In this exercise we ask at which pressure the mean nearest-neighbour distance of MgCdC12 (P6/mmm) reaches 1.5996 Å, within 0.0050 Å. We answer it with PET-MAD-S 1.6 calculations in UPET. Keep in mind that results can be obtained for 0, 5, 10, 15 and 20 GPa only, so those are the settings we can check.

At 0 GPa, the first calculation gives 1.6529 Å. The current value is too high, and pressure usually brings the atoms closer together. Both together point to 10 GPa as the next setting. Running it gives 1.5973 Å. So 10 GPa is our answer, with 1.5973 Å. We reached it in two runs. An interpolation between the runs shows that exactly 1.5996 Å would come at about 9.59 GPa.